# Screening crystals of space group Cm by minimum direct gap

Which of 12 crystals of space group Cm has a minimum direct gap of 2.06 eV, within 0.10 eV? The minimum direct gap is calculated for one candidate at a time, with HSE06@PBE in GPAW. The structures were relaxed beforehand with PBEsol, a different method. Known beforehand is the mean atomic mass of each candidate:

| candidate | mean atomic mass (u) |
|---|---|
| Sb2As2Te5Se | 111.03 |
| Zn2SO | 44.70 |
| Si5SnC6 | 27.60 |
| Ga8AsP7 | 53.10 |
| Cd5HgTeSe5 | 107.09 |
| Sn2Pb4Te3Se3 | 140.49 |
| YAl2Ga2InAs6 | 70.56 |
| Mg2CdGe3O6 | 39.58 |
| CdPbSe2 | 119.39 |
| Al2GaB2N5 | 21.53 |
| Zn4TeSe3 | 78.25 |
| Na3AgH4O4 | 20.41 |

Earlier results for crystals of space group Cm show a trend. Those with a higher mean atomic mass mostly have a smaller minimum direct gap. This guides the choice.

The search begins with CdPbSe2. It gives 1.79 eV. This falls short. A lower mean atomic mass should help, so Sb2As2Te5Se is tried. Its mean atomic mass is 111.03 u, its result 0.31 eV. This goes against the rule of thumb. Sb2As2Te5Se moved the result away from the target. Other factors matter besides mean atomic mass. The search continues. Since the value is below the target, the search moves to a crystal with a lower mean atomic mass, namely Ga8AsP7 (53.10 u), which gives 1.55 eV. A straight line through the last two results puts the target at a mean atomic mass of about 29.27 u. Of those left, Si5SnC6 comes nearest, at 27.60 u. It gives 2.09 eV. It meets the tolerance. This crystal is the answer, found after four runs.